The aim here is to find the biaxial strain in the (110) plane at which LaAlO3 (cubic perovskite) has an in-plane stress of −16.8 GPa, within 1.0 GPa. The in-plane stress was calculated with SCAN in VASP. Runs could be performed only at -3, -1.5, +1.5 and +3 %.

The search begins at −1.5 %, with a result of −7.6 GPa.

Our value is too high. We know that more stretching needs more tensile stress, so the next setting to try is −3 %, and it yields −16.3 GPa. This is within the tolerance, so the search is complete.